We look for a maximum zone-centre phonon frequency without LO shift of 333.21 cm⁻¹, to within 5.00 cm⁻¹, among 12 crystals that contain phosphorus, calculating the candidates one by one with PET-MAD-S 1.6 in UPET.

Before starting, we gather the mean nearest-neighbour distances of the candidates from earlier calculations, as shown in the table below.

```
candidate            mean nearest-neighbour distance (Å)
Hf2Pb2P3Cl3 (P-6m2)                               2.7175
Mg2PBr (P3m1)                                     2.5669
NbVP2 (Imm2)                                      2.4411
La4SbP3 (Pm-3m)                                   3.0840
Zn2HgSn3P6 (P-4m2)                                2.4596
Al3B2AsP4 (R3m)                                   2.1670
Ru2Mo2P3C (P3m1)                                  2.3317
GaInP2 (R3m)                                      2.4090
Al6Sb3As2P (Pm)                                   2.4958
Al2GaBi2P (Imm2)                                  2.5112
AlGa2As2P (Imm2)                                  2.4018
Al2In4SbP5 (Cm)                                   2.4858
```

Within crystals that contain phosphorus, earlier results show the mean nearest-neighbour distances and maximum zone-centre phonon frequencies without LO shift mostly moving in opposite directions, with a larger mean nearest-neighbour distance usually meaning a lower maximum zone-centre phonon frequency without LO shift. This is what guides our choice.

1. Zn2HgSn3P6 goes first, with a maximum zone-centre phonon frequency without LO shift of 348.39 cm⁻¹.
2. That is too high, so next comes a crystal with a larger mean nearest-neighbour distance: Al2In4SbP5, whose mean nearest-neighbour distance is 2.4858 Å. It gives 381.08 cm⁻¹.
3. For Al2In4SbP5 the result moved the wrong way, against the rule of thumb, which shows that the mean nearest-neighbour distance does not settle everything. The search continues. To bring the result down, we choose Mg2PBr, whose mean nearest-neighbour distance is larger at 2.5669 Å. The calculation gives 333.22 cm⁻¹.

So this is the crystal in question, and no further candidates need to be checked.